**Choosing the biaxial strain in the (010) plane that gives TiWO4 (Cmmm) a wanted volume per atom**

At which biaxial strain in the (010) plane does the volume per atom of TiWO4 (Cmmm) come to 10.885 Å³, within 0.030 Å³? This is answered with calculations in the unnamed code, using PBEsol. The only settings that can be computed are 0, +1, +2 and +3 %.

The search starts at 0 %. The result is 10.716 Å³.

The current value is too low. From physics, stretching a crystal usually gives it more volume. The search therefore moves to +1 %. This run gives 10.885 Å³. The result lies within the tolerance. The search took two runs in total.